I wanted to find out which of 12 crystals of space group F-43m that contain tin had an elastic constant C12 of 105 GPa, within 4 GPa. The candidates were calculated one at a time with PET-OMAD-S in UPET.

The table below lists the volume per atom of each candidate, taken from earlier calculations.

| candidate | volume per atom (Å³) |
|---|---|
| MgAgPdSn | 17.428 |
| MgZnAgSn | 19.110 |
| HfSn5N8 | 13.181 |
| LiAgPtSn | 16.345 |
| Na2AgSn | 21.543 |
| CsRbSnBr6 | 34.190 |
| Li2AgSn | 17.003 |
| GeSn5N8 | 12.636 |
| Na2AuSn | 20.799 |
| ZrSn5N8 | 13.263 |
| TiSn5N8 | 12.800 |
| AgPd2Sn | 16.399 |

Among crystals of space group F-43m that contain tin, a larger volume per atom had mostly come with a lower elastic constant C12 in earlier results, so this trend was followed when picking candidates.

First, Na2AuSn was calculated, giving an elastic constant C12 of 38 GPa. The value was too low. The next candidate therefore had a smaller volume per atom: GeSn5N8, with 12.636 Å³, which gave 130 GPa. A linear estimate from the last two results placed the target at a volume per atom of about 14.854 Å³. The nearest candidate left was LiAgPtSn (16.345 Å³), which gave 106 GPa. The result was within the tolerance, so this crystal was the one looked for.